## Finding the pressure that gives Y (hcp) the wanted density of states near the Fermi level

So, for Y (hcp), we're looking for the pressure where the density of states near the Fermi level comes out at 1.902 states/eV per atom, within 0.006 states/eV per atom. Each run is a PBE calculation in VASP 6.6.1. The runs available to us cover 0, 1.5, 3, 4.5 and 6 GPa, and nothing in between.

Starting with 0 GPa, the result is 1.986 states/eV per atom. Look at where we started: an end of the range, and the value was already too high. Only one direction is left, so we go to 1.5 GPa, which gives 1.954 states/eV per atom. Drawing a straight line through these two points, the target falls at roughly 3.9 GPa. We go to 4.5 GPa, the closest setting we can use, and get 1.902 states/eV per atom. Here the result is inside the tolerance, and the search is done after three runs.

Now lining up the runs in the order they were made gives the following table.

| pressure (GPa) | DOS within 0.2 eV of the Fermi level (states/eV per atom) |
|---|---|
| 0 | 1.986 |
| 1.5 | 1.954 |
| 4.5 | 1.902 |